Identification of a crystal with a given formation energy among crystals that contain ruthenium

Among 15 crystals that contain ruthenium, one is sought whose formation energy equals -1.450 eV/atom to within 0.060 eV/atom. Candidates are calculated in turn with r2SCAN, using VASP.

Earlier calculations provide the mean nearest-neighbour distance for every candidate. These values are given in the following table.

| candidate | structure | mean nearest-neighbour distance (Å) |
|---|---|---|
| Ba3CaRu2O9 | P-3m1 | 2.147 |
| Ti2CuRu | P4/mmm | 2.653 |
| RuSb2 | Pnnm | 2.643 |
| Ru3WO8 | Pmmm | 1.954 |
| PtRuSiGe | Pm | 2.447 |
| Ru4AsP | P4mm | 2.300 |
| HfCoRuSi2 | Cmme | 2.395 |
| Co2NiRhRu | Cm | 2.526 |
| Fe7Ru | Im-3m | 2.510 |
| PtRu | Pmn2_1 | 2.651 |
| Ni2PdRuGe4 | Pm | 2.403 |
| TaRu | P4/mmm | 2.744 |
| RuW | Amm2 | 2.668 |
| TiTaCo3Ru3 | P4mm | 2.574 |
| Al3GaRu2 | C2 | 2.564 |

Earlier results for crystals that contain ruthenium show that those with a larger mean nearest-neighbour distance mostly have a higher formation energy. This guides the choice of candidates.

The search begins with PtRuSiGe. Its formation energy is calculated to be -0.541 eV/atom. Since the value is too high, Ru4AsP is calculated next, its mean nearest-neighbour distance (2.300 Å) being smaller. The result is -0.122 eV/atom. The result for Ru4AsP moved away from the target, contrary to the rule of thumb. The mean nearest-neighbour distance is therefore not the only factor, and the search continues. A smaller mean nearest-neighbour distance is called for, as the last value was too high. For Ru3WO8, with a mean nearest-neighbour distance of 1.954 Å, the calculation gives -1.444 eV/atom. The search thus ends with this crystal, whose value matches the target of -1.450 eV/atom within the tolerance.